The thickness of a film with (001) faces is sought at which the ionisation energy of MgSiO3 (C2/m) comes to 6.143 eV, to within 0.004 eV. Runs use PBE+D3(BJ) with CP2K 2026.2. The geometries were relaxed with PBE prior to these calculations. The answer is limited to the computed settings, which are 5.6, 11.1, 16.7 and 22.2 Å.

The first run, at 11.1 Å, gives 6.187 eV. This is too high, and one run does not show which way to go, so a second run is made at 22.2 Å. It gives 6.130 eV. Runs at 11.1 Å and 22.2 Å bracket the target. A run at 16.7 Å gives 6.141 eV. This satisfies the tolerance. No more settings are tried.